The question to be answered is which of 17 crystals with the fcc structure has a Fermi velocity of 14.70 ×10⁵ m/s, within 0.50 ×10⁵ m/s. The Fermi velocity is calculated for one candidate at a time with TPSS in VASP. The table below lists the mean nearest-neighbour distance of the candidates, taken from earlier calculations.

| candidate | mean nearest-neighbour distance (Å) |
|---|---|
| Sn | 3.3736 |
| Pt | 2.7894 |
| Cr | 2.5330 |
| Ni | 2.4566 |
| Ta | 2.9692 |
| Pd | 2.7611 |
| Nb | 2.9671 |
| Mo | 2.8211 |
| In | 3.3298 |
| W | 2.8446 |
| Au | 2.9119 |
| Al | 2.8363 |
| Cu | 2.5340 |
| Ti | 2.8851 |
| Ag | 2.8921 |
| Ru | 2.6773 |
| Rh | 2.6893 |

Earlier results for crystals with the fcc structure show a tendency for a larger mean nearest-neighbour distance to go with a higher Fermi velocity, and this tendency guides the search.

1. The first candidate chosen is Pd. Its Fermi velocity is calculated as 2.87 ×10⁵ m/s.
2. Since the result falls short of the target, the next candidate should have a larger mean nearest-neighbour distance. Sn is chosen (3.3736 Å), and 14.65 ×10⁵ m/s is obtained.

Since the target of 14.70 ×10⁵ m/s is met within the tolerance, this crystal is taken as the answer.